The minimum direct gap of BeCdSi2P4 (I-4) should reach 1.815 eV, within 0.010 eV. The pressure needed for this is found by HSE06@PBE calculations in GPAW. The underlying structures come from a prior relaxation with PBE. Only the settings 0, 4, 8, 12 and 16 GPa are accessible to the calculations.

The run at 4 GPa comes first and gives 2.008 eV.

This is too high, and one run does not show which way to go. A second run at 0 GPa gives 2.083 eV.

Fitting a straight line to the last two runs puts the target near 14.3 GPa. At 16 GPa, the nearest available setting, the result is 1.821 eV.

This lies within the tolerance, and the search is complete.

The runs described above are collected below in the order performed.

| pressure (GPa) | minimum direct gap (eV) |
|---|---|
| 4 | 2.008 |
| 0 | 2.083 |
| 16 | 1.821 |